Target band gap within crystals of space group Cm

This search goes through 15 crystals of space group Cm looking for a band gap of 1.524 eV (tolerance 0.100 eV). Each candidate is calculated on its own, using PBE in GPAW 26.7.0. Structures come from an earlier relaxation with r2SCAN. The mean atomic mass of each candidate is already known:

\begin{tabular}{lr}
\hline
candidate & mean atomic mass (u) \\
\hline
Lu2SiGeO7 & 51.15 \\
BiSbTe2Se & 132.98 \\
Mg3ZnSeS3 & 39.18 \\
GaAlAs2 & 61.64 \\
ZnIn2Te3Se & 108.11 \\
GaAlSb2 & 85.06 \\
GaAlP2 & 39.66 \\
Hg2SeS & 128.05 \\
SnPb2Te2S & 136.73 \\
Mg2ZnCd2Se2S3 & 59.29 \\
Ge2TeS & 76.23 \\
Y3AlN4 & 43.72 \\
Cd5Te3Se2 & 110.28 \\
Hg7Te5SeS & 153.80 \\
Mg6Se5S & 47.73 \\
\hline
\end{tabular}

In earlier results for crystals of space group Cm, those with a higher mean atomic mass mostly showed a smaller band gap. So we lean on the mean atomic mass when choosing.

Starting with Y3AlN4: 1.807 eV. Since the value exceeds the target, the next candidate is Lu2SiGeO7, whose mean atomic mass is higher at 51.15 u. Its result is 4.341 eV. Not what the rule of thumb predicted: Lu2SiGeO7 is further off. Mean atomic mass isn't everything here. On to the next. Since the value exceeds the target, the next candidate is Hg7Te5SeS, whose mean atomic mass is higher at 153.80 u. Its result is 0.000 eV. Drawing a straight line through the two latest points suggests a mean atomic mass near 117.76 u. So next is Cd5Te3Se2 (110.28 u): 0.491 eV. Too low, so we chose Ge2TeS, with a lower mean atomic mass of 76.23 u. It gives 0.334 eV. That went the wrong way for Ge2TeS. Mean atomic mass clearly isn't the whole story, but the search goes on. With the last value too low, Mg2ZnCd2Se2S3 is taken next, as its mean atomic mass (59.29 u) is lower. The calculation yields 1.562 eV. This one fits 1.524 eV within the tolerance, so the search ends here after six runs.